The lattice parameter a of Nb2Cd3P4 (P-43m) as a function of share of P replaced by Sb: work so far

At which share of P replaced by Sb does Nb2Cd3P4 (P-43m) reach a lattice parameter a of 6.20 Å, within 0.03 Å? We settle this with PET-OMAD-S calculations done in UPET. The setup allows runs at 0, 25, 50, 75 and 100 % only, and nothing in between.

Our first calculation was done at 100 %. It gives 6.34 Å. The first run already used the setting at the end of the range, and its value came out too high. Only settings on one side remain, so the next run used 75 %, which gave 6.18 Å. This result is inside the tolerance, so the search is complete.